## Finding the pressure that gives Si3Ge (P2_1/m) the wanted maximum zone-centre phonon frequency without LO shift

Here we search for the pressure that gives Si3Ge (P2_1/m) a maximum zone-centre phonon frequency without LO shift of 505.8 cm⁻¹, within 1.0 cm⁻¹. Each run is a calculation with PBE in GPAW 26.7.0. For this question, the runs are limited to 0, 1.5, 3 and 4.5 GPa. Other settings cannot be computed here.

The calculation at 1.5 GPa comes first and gives 496.7 cm⁻¹. That is too low, and one run alone does not tell us which way to go, so we make a second run at 3 GPa. It gives 505.8 cm⁻¹. We have hit the target of 505.8 cm⁻¹ closely enough, so no more runs are needed. In total the search took two runs.